Finding the biaxial strain in the (0001) plane that gives YCu5 (P6/mmm) a chosen mean nearest-neighbour distance

At which biaxial strain in the (0001) plane does the mean nearest-neighbour distance of YCu5 (P6/mmm) reach 2.525 Å, within 0.001 Å? Calculations with PBEsol in GPAW 26.7.0 answer this. The choice is limited to -1.5, -1, -0.5 and 0 %, since runs are possible only there.

Starting at 0 %, the value is 2.541 Å. The value so far is too high. Since stretching a crystal usually moves its atoms apart, the next setting is -0.5 %, which gives 2.540 Å. The last step went the right way but not far enough, so the next run is at -1 %. It gives 2.532 Å. By a straight line through the last two points the target lies at about -1.44 %. The run at -1.5 %, nearest to it, gives 2.525 Å. That lies close enough to the target of 2.525 Å, and the search stops here.